So for In6WO12 (R-3), we're looking for the strain along [0001] under uniaxial stress where the volume per atom comes out at 12.464 Å³, within 0.008 Å³. The runs are PBEsol, done in VASP 6.6.1. The choices are 0, +1.2, +2.4 and +3.6 %. Those are the only settings we can run.

We start at 0 %. That gives 12.361 Å³. So far the value is too low. We know that stretching a crystal usually gives it more volume. So the next setting is +1.2 %. It gives 12.411 Å³.

Put a straight line through those two points. The target sits at roughly +2.5 %. We run +2.4 %, the nearest setting, and get 12.461 Å³. That is within the tolerance. We stop here.